The question: which of 14 nitrogen vacancies in crystals that contain nitrogen has a defect formation energy of 4.2 eV, within 0.1 eV? We calculate the defect formation energy with PET-MAD-S 1.6 in UPET 0.3.1, one candidate at a time.

From earlier calculations we already know the outward shift of the neighbours of each candidate:

| candidate | crystal structure | defect | mean outward shift of neighbours (Å) |
|---|---|---|---|
| Ti2NbMoN4 | P3m1 | N vacancy (next to 6 Ti), cell of 31 atoms | 0.04 |
| YSc2N3 | P2/m | N vacancy (site 2 of 4), cell of 23 atoms | 0.07 |
| YInN2 | P4/mmm | N vacancy (next to 2 In and 4 Y), cell of 31 atoms | 0.00 |
| Ta3Nb3C2N4 | Cm | N vacancy (site 3 of 4), cell of 35 atoms | -0.02 |
| Nb2CN | R-3m | N vacancy, cell of 27 atoms | -0.01 |
| Nb2W2CN3 | Pm | N vacancy (site 1 of 3), cell of 23 atoms | 0.00 |
| ZrHfTi2N4 | I-4m2 | N vacancy (next to 1 Hf, 3 Ti and 2 Zr), cell of 31 atoms | 0.04 |
| Zr2Hf2CN3 | Imm2 | N vacancy (site 1 of 3), cell of 31 atoms | 0.03 |
| ZrTa2Nb3N6 | Cm | N vacancy (next to 3 Nb and 3 Ta), cell of 35 atoms | -0.03 |
| Al2Ga9InN12 | Cm | N vacancy (site 1 of 8), cell of 23 atoms | -0.05 |
| TiNb2CN2 | I4mm | N vacancy (next to 2 Nb and 4 Ti), cell of 29 atoms | 0.03 |
| TiNb7N8 | Pmm2 | N vacancy (site 3 of 4), cell of 31 atoms | -0.03 |
| HfTiN2 | Cmmm | N vacancy (site 1 of 4), cell of 23 atoms | 0.02 |
| Nb8CN7 | P-3m1 | N vacancy (site 2 of 3), cell of 31 atoms | -0.03 |

For nitrogen vacancies in crystals that contain nitrogen, earlier results suggest a simple rule: a larger outward shift of the neighbours mostly means a higher defect formation energy. We follow it here.

1. Our first calculation, for the N vacancy in YInN2, gives 2.2 eV.
2. Too low, so we move to a larger outward shift of the neighbours and try the N vacancy in YSc2N3 (0.07 Å), which gives 4.2 eV.

So this is the crystal we wanted, and the search ends here.